The aim is to identify, among 12 crystals of three elements, one whose effective electron mass equals 0.208 mₑ within 0.030 mₑ. Each candidate is calculated separately in CP2K using PBEsol.

Earlier calculations provide the minimum direct gap for every candidate, as given in the following table.

```
candidate,structure,minimum direct gap (eV)
Sc2ZnO4,spinel,2.95
CuScO2,R-3m,2.03
Na2PdC2,P-3m1,0.77
LiTaO3,R3c,3.89
LiAlC,P6_3/mmc,2.15
TaAl3O7,C222_1,2.92
BaPdO3,P6_3/mmc,1.55
TaNbN2,Imm2,0.64
InB3O6,C2,3.46
KHF2,I4/mcm,7.13
ZrHf3O8,P2/m,3.72
Sr3GeTe,P3m1,0.36
```

In earlier results for crystals of three elements, those with a larger minimum direct gap have, for the most part, a larger effective electron mass. The selection of candidates takes this into account.

The initial calculation, for CuScO2, returns 0.620 mₑ. With the value too high, Sr3GeTe is chosen next for its smaller minimum direct gap of 0.36 eV. The calculation returns 0.190 mₑ. The deviation from the target is within the tolerance, which identifies this crystal as the one sought.